At which biaxial strain in the (001) plane does the in-plane stress of Hf5N5O2 (C2/m) reach -4.58 GPa, within 0.80 GPa? Calculations with PET-OMat-S in UPET answer this. Only -1.6, -0.8, +0.8 and +1.6 % are possible as settings for the runs.

The first setting is +1.6 %, and it gives 8.19 GPa. The current result is too high, and more stretching needs more tensile stress. The search therefore continues with -0.8 %, which gives -4.33 GPa. That lies within the tolerance around the target of -4.58 GPa. The search stops here.